## Finding the pressure that gives Ge6Te3Se2S (C2/m) the volume per atom we want

At which pressure does Ge6Te3Se2S (C2/m) reach a volume per atom of 23.177 Å³, within 0.100 Å³? We answer that by running PBE calculations in VASP 6.6.1. We can only run it at 0, 1.5, 3 and 6 GPa, so those are the settings to pick from.

Our first run is at 0 GPa, and it comes out at 24.400 Å³. We know that pressure lowers the volume per atom. With the current value too high, the sensible next step is 3 GPa, and that gives 23.200 Å³. That lands inside the tolerance around the target of 23.177 Å³, so we stop.